We sought the biaxial strain in the (0001) plane at which the band gap of MgCl2 (R-3m) reaches 5.175 eV to within 0.020 eV, using WC calculations in Elk 10.4.9. The geometries were taken from earlier relaxations performed with PBE+D3(BJ). Runs are available at 0, +1, +2 and +3 % and at no other settings.

The first calculation, at 0 %, gave 5.461 eV. An extreme setting was used for the first run, and its value exceeded the target. The remaining candidates therefore all lay to one side of it. Moving to +1 % gave 5.321 eV.

A linear estimate based on the last two runs places the target near +2.0 %. We therefore calculated at +2 %, the closest available setting, and obtained 5.183 eV. The result is within the tolerance, and no further runs were needed. In total the search took three runs.